## Search over strain along [110] under uniaxial stress for a chosen minimum direct gap of ZnS (zinc blende)

At which strain along [110] under uniaxial stress does the minimum direct gap of ZnS (zinc blende) come to 1.944 eV, within 0.007 eV? The search answers this with WC calculations in FLEUR. These calculations start from structures relaxed with r2SCAN. Calculations are available only at 0, +1, +2 and +3 %.

The first run is at 0 %. It gives 1.984 eV. The first run used an extreme setting. Its value was too high. Only settings on one side remain. The next run uses +2 %. It gives 1.896 eV. By a straight line through the last two results, the target lies at about +0.9 %. Of the available settings, +1 % is nearest. It yields 1.941 eV. The result matches the target of 1.944 eV within the tolerance. No further run is needed.